## Finding a suitable maximum zone-centre phonon frequency without LO shift among crystals that contain lead

In this example we search 10 crystals that contain lead for one with a maximum zone-centre phonon frequency without LO shift of 357.20 cm⁻¹, within 10.00 cm⁻¹. Each candidate's maximum zone-centre phonon frequency without LO shift is calculated in turn with rev-vdW-DF2 in CP2K. Earlier calculations provide the following values of the volume per atom for the candidates.

| candidate | volume per atom (Å³) |
|---|---|
| Si3Ge5Pb2 (I-4m2) | 26.22 |
| SrPbAsI (Pmm2) | 47.34 |
| PbSe (rock salt) | 30.37 |
| GePb4C3 (Amm2) | 23.26 |
| Ag2PbBiI (P3m1) | 32.35 |
| Pb2SeS (R-3m) | 29.10 |
| GePbAs2 (R3m) | 31.78 |
| YPb3 (Cu3Au type) | 30.11 |
| Ag2PbPI (P3m1) | 27.44 |
| GePb (zinc blende) | 33.86 |

For crystals that contain lead, earlier results suggest that the maximum zone-centre phonon frequency without LO shift is mostly lower where the volume per atom is larger. This is our guide in choosing the next candidate. The search starts with SrPbAsI, for which we obtain 174.69 cm⁻¹. Since the value is too low, we look for a smaller volume per atom. GePb has 33.86 Å³, and its result is 168.51 cm⁻¹. With GePb, we have moved away from the target despite the rule of thumb. The volume per atom alone does not decide the result, and we carry on searching. Since the value is too low, we look for a smaller volume per atom. GePb4C3 has 23.26 Å³, and its result is 455.83 cm⁻¹. Using a linear estimate from the last two results, the target should lie at a volume per atom of about 26.90 Å³. The nearest candidate left is Ag2PbPI, at 27.44 Å³, which gives 269.56 cm⁻¹. The last two results define a straight line that reaches the target at a volume per atom of about 25.47 Å³. Si3Ge5Pb2, with 26.22 Å³, is the closest of the remaining crystals, and it gives 355.67 cm⁻¹. That is close enough to the target of 357.20 cm⁻¹, so the search ends with this crystal.